Among 12 crystals that contain germanium, we want the one whose band gap lies within 0.060 eV of 0.517 eV. We calculate the band gap for one candidate at a time with PBE, using FLEUR MaX-R8.1. Structural relaxation was done separately, with PBEsol, ahead of the calculations reported here. The table below gives the known mean atomic mass of each candidate.

| candidate | mean atomic mass (u) |
|---|---|
| CoCuSiGe (Pm) | 56 |
| GeSnO3 (Amm2) | 48 |
| SrGaGeH (P3m1) | 58 |
| YCo2Ge2 (I4/mmm) | 70 |
| GeSb2Te4 (I-4m2) | 118 |
| AlInGe (P6_3/mmc) | 71 |
| Li4ZnAg2Ge (R3m) | 48 |
| GeO2 (Pa-3) | 35 |
| MgGeN2 (P3m1) | 31 |
| GeSnO4 (Pnc2) | 43 |
| SiGe (zinc blende) | 50 |
| Si3GeO8 (C2/m) | 24 |

We rely on a trend seen earlier for crystals that contain germanium: where the mean atomic mass is higher, the band gap is mostly smaller. This helps decide which candidate comes next.

1. First up is Si3GeO8, with a calculated band gap of 3.911 eV.
2. To bring the value down toward the target, we try a higher mean atomic mass. GeSb2Te4, at 118 u, gives 0.000 eV.
3. Since the value is too low, the next choice is YCo2Ge2, whose mean atomic mass of 70 u is lower. It yields 0.000 eV.
4. The result falls short, so we pick SrGaGeH, with a lower mean atomic mass of 58 u. Its result is 0.487 eV.

That result is within the tolerance, so this crystal is the one sought.